**Picking one of the crystals of space group R-3m by its density of states near the Fermi level**

In this example we search among 8 crystals of space group R-3m. The goal is a density of states near the Fermi level of 0.10 states/eV per atom, within 0.01 states/eV per atom. We run HSE06 calculations in the unnamed code, one candidate after another. Keep in mind how the structures were prepared. They were relaxed earlier with r2SCAN. The table below lists the mean atomic mass of every candidate. These values are already known.

| candidate | mean atomic mass (u) |
|---|---|
| ZrTiC2 | 40.78 |
| Pt4B | 158.23 |
| PdPt | 150.75 |
| Hf2Ti2C3N | 62.84 |
| AuPd | 151.69 |
| AgPd | 107.15 |
| ZnBe6Ni | 22.27 |
| CuPd | 84.98 |

We can use earlier results for crystals of space group R-3m. In these, a higher mean atomic mass usually comes with a higher density of states near the Fermi level. So the mean atomic mass helps us choose.

Our first choice is AgPd. For it we obtain 0.34 states/eV per atom. The value lies above the target. The next candidate should have a lower mean atomic mass. Hf2Ti2C3N has 62.84 u, and it gives 0.17 states/eV per atom. A straight line through the last two results puts the target at a mean atomic mass of about 44.59 u. Of the remaining candidates, ZrTiC2 comes nearest (40.78 u), and it gives 0.10 states/eV per atom. This crystal fits. The search is over.